## Pressure as a means of adjusting the lattice parameter c of ZrTi2GeO8 (Cm)

The aim was to find the pressure that brings the lattice parameter c of ZrTi2GeO8 (Cm) to 7.5097 Å, within 0.0040 Å. The calculations used PBEsol in VASP. The calculations are limited to 0, 2.5, 5 and 10 GPa.

We started at 0 GPa and obtained 7.5536 Å. So far the result is too high. It is known that pressure usually shortens the lattice parameters. The search therefore moves to 5 GPa. There the value is 7.5090 Å. This meets the tolerance. In total, the search required two runs.